### Finding the thickness of a film with (110) faces that gives AlN (zinc blende) a chosen mean nearest-neighbour distance

At which thickness of a film with (110) faces does AlN (zinc blende) reach a mean nearest-neighbour distance of 1.880 Å, within 0.001 Å? We answer this with MEAM calculations in LAMMPS. We can run at 4.7, 7.8, 10.9 and 14 Å only.

Starting at 4.7 Å, the calculation yields 1.871 Å. Because the first run already sat at one end of the range and came out too low, the search can only move to one side. With 7.8 Å, the result is 1.874 Å. The direction was right, so we push on to 10.9 Å, which gives 1.878 Å. The step went the right way but not far enough, so we go on to 14 Å. It gives 1.880 Å. The target of 1.880 Å is thus met within the tolerance after four runs.